The mean nearest-neighbour distance of Sn3N4 (Fd-3m) is to be brought to 2.080 Å, within 0.002 Å, by choosing the pressure. The calculations use UPET with PET-MAD-S 1.6+D3(BJ). Calculations can be done at 0, 3, 6, 9 and 12 GPa and at no other setting.

The first value, obtained at 0 GPa, is 2.114 Å. It is known that pressure usually brings the atoms closer together. With the current value too high, the search continues at 6 GPa, which yields 2.091 Å. A linear estimate from the last two runs puts the target at about 8.9 GPa. The nearest available setting, 9 GPa, gives 2.081 Å. This agrees with 2.080 Å to within the tolerance, and the search is complete.